For 17 crystals of space group R-3, the task is to find one whose band gap equals 1.80 eV within 0.20 eV, by calculating the band gap of single candidates in GPAW 26.7.0 with PBE. The crystal structures used here had previously been relaxed with PBEsol.

The candidates and their previously known mean atomic masses are as follows.

```
candidate  mean atomic mass (u)
ScInF6                    34.22
In6TeO12                  53.08
HfTa3O8                   70.78
LiTaO3                    47.18
Li8HfO6                   22.00
TiNiO3                    30.91
AlCoO3                    26.78
HfAg2MoO6                 58.62
LiBiF6                    41.24
Al3InO6                   29.18
ZrZnBr6                   79.50
MgCdC2O6                  25.67
SnPbB2O6                  44.35
Li2BiSbS6                 53.70
Ga2O3                     37.49
MgTiO3                    24.03
Ag6Au                    120.60
```

Among crystals of space group R-3, a higher mean atomic mass has mostly been found together with a smaller band gap in earlier results, and the search is guided accordingly.

A first calculation for MgTiO3 gave a band gap of 3.65 eV. As the last result is too high, LiTaO3, with a higher mean atomic mass (47.18 u), was calculated next and gave 4.46 eV. Against the expected trend, LiTaO3 moved the value further from the target. Factors other than the mean atomic mass therefore play a part, and the search goes on. To bring the value down, the search moved to a higher mean atomic mass: ZrZnBr6, with 79.50 u, gave 1.76 eV. The result lies within the tolerance, and the crystal is taken as the one that was looked for.